This example shows how to search for the biaxial strain in the (0001) plane that brings the in-plane stress of MoTeSe (P-3m1) to 2.922 GPa, within 0.400 GPa. Each run is a rev-vdW-DF2 calculation in VASP 6.6.1. You cannot pick any setting you like, though. A run can be carried out at -2.4, -1.2, +1.2 and +2.4 % only.

Our first calculation is at -2.4 %. The result is -4.701 GPa. So far the value is too low. Since more stretching needs more tensile stress, the next setting to try is +1.2 %, which gives 2.034 GPa. We moved in the right direction, but not by enough. The next run is further on, at +2.4 %, and gives 3.904 GPa. Neither +1.2 % nor +2.4 % gives a result within the tolerance, even though the target of 2.922 GPa lies between them and they are adjacent settings. The closest result is 2.034 GPa, from +1.2 %. If we join the two results with a straight line, the target is reached at about +1.8 %.